At what pressure does the mean nearest-neighbour distance of Li2TiGeO5 (P4/nmm) come to 1.81 Å, within 0.01 Å? To find out, calculations were run with PET-OMat-S in UPET 0.3.1. Calculations are available only at the settings 0, 5, 10 and 15 GPa.

The initial run is made at 0 GPa and gives 1.83 Å. It is established that pressure usually brings the atoms closer together. Since the value so far is too high, the search moved to 5 GPa, where the calculation gave 1.81 Å. That result is within the tolerance, and the search is complete after two runs.